We want the density of GaIn4P5 (R3m) to come to 2.648 g/cm³, give or take 0.090 g/cm³, by changing the share of In replaced by Al. Each run is a calculation with PBE in the unnamed code. Only the following settings are available for runs: 0, 25, 50, 87.5 and 100 %.

A first calculation at 50 % yields 3.679 g/cm³. Too high, but a single point says nothing about the slope. We therefore run at 87.5 %, which gives 2.924 g/cm³.

Still short of the target, we go on in the same direction to 100 %, which yields 2.644 g/cm³. This result is close enough to the target of 2.648 g/cm³, and we stop here after three runs.

Here is the full list of runs from this exercise, kept in the order of calculation.

```
share replaced (%)  density (g/cm³)
50                            3.679
87.5                          2.924
100                           2.644
```